**Determination of the strain along [001] under uniaxial stress that gives SrSi6N8 (Imm2) a specified density**

Calculations with r2SCAN in VASP are used to find the strain along [001] under uniaxial stress at which the density of SrSi6N8 (Imm2) comes to 3.57 g/cm³, to within 0.01 g/cm³. Calculations are available only at -4.5, -3, -1.5 and 0 %.

The search begins at 0 %, where the result is 3.47 g/cm³. The value obtained so far is too low. Since stretching a crystal usually lowers its density, the next setting is −3 %, which gives 3.54 g/cm³. A straight line through the two most recent results suggests the target near −4.3 %. The closest available setting is at −4.5 %, and there the value is 3.57 g/cm³. The value is thus close enough to the target of 3.57 g/cm³, and the search concludes.